Among 12 crystals of space group P1, we seek one whose formation energy equals -0.610 eV/atom within 0.090 eV/atom, evaluating the candidates one after another with PBE in Quantum ESPRESSO 7.5. The candidates and their known mean atomic mass are listed below.

| candidate | mean atomic mass (u) |
|---|---|
| Zr2HfGeO8 | 46.8 |
| TiVP4O14 | 22.3 |
| AlGa3InN5 | 42.1 |
| Li3NbTe4O12 | 40.8 |
| Li3VTe4O12 | 38.7 |
| Ni4SbAsP2S4 | 51.8 |
| Al4Ga3InN8 | 34.0 |
| ScInSiGeO7 | 33.9 |
| ZrWS4 | 67.2 |
| Al2GaInSb4 | 90.7 |
| GaIn5As4N2 | 81.0 |
| Li3TaTe4O12 | 45.2 |

Previous results for crystals of space group P1 suggest that their formation energy mostly rises with the mean atomic mass, being higher where the mean atomic mass is higher. This relation guided which candidates were tried. For the first candidate, Li3TaTe4O12, the calculation gives -1.510 eV/atom. With the result too low, the search moves to ZrWS4, whose mean atomic mass of 67.2 u is higher, and obtains -0.658 eV/atom. This is the crystal that was sought, and the search ends here.